Among 10 crystals that contain tin, we look for one with an effective hole mass of 0.45 mₑ, within 0.06 mₑ. We calculate candidates one by one with LAK in VASP. All structures here are relaxed beforehand with PBEsol.

Earlier calculations give the band gap of each candidate:

```
candidate      structure  band gap (eV)
ZrSnPb2O6             Cm          3.252
Mg2SiSnN4             Pc          3.199
TiSnPb2O6          Fm-3m          3.394
Mg2HfSnO6             R3          4.419
TiNiSn      half-Heusler          0.605
Zn4SnSe2S3           R3m          0.311
ZrNiSn      half-Heusler          0.706
TiSnS4              Imma          0.473
CsSnBrCl2         P4/mmm          0.724
CdSnO3               R3c          1.745
```

Earlier results for crystals that contain tin show that those with a larger band gap mostly have a larger effective hole mass. We use this to guide the choice. We begin the search with TiNiSn and obtain 0.84 mₑ. That is too high, so we turn to a crystal with a smaller band gap: Zn4SnSe2S3, with 0.311 eV. It gives 0.46 mₑ. This crystal meets the requirement, and we end the search.